**Determination of the strain along [010] under uniaxial stress at which CuAg5Sn2 (Pmm2) attains a specified transverse strain**

The aim is to find the strain along [010] under uniaxial stress at which CuAg5Sn2 (Pmm2) has a transverse strain of -0.258 %, to within 0.040 %. Calculations were performed with PBE using VASP. The search is restricted to the computed settings, namely -1, -0.5, +0.5 and +1 %.

Starting at +1 %, the value obtained is -0.360 %. As a crystal that is stretched in one direction usually shrinks across it, and the value obtained so far was too low, the search continued with -0.5 %. The result was 0.197 %. On a straight line through the last two results, the target lies at approximately +0.73 %. At +0.5 %, the closest available setting, the value is -0.180 %. The closest result, -0.180 %, was obtained with +0.5 %, but it is not within the tolerance. Neither is the result of the neighbouring setting. The two settings, +0.5 % and +1 %, give values on either side of -0.258 %, and a linear estimate places the target at approximately +0.72 %.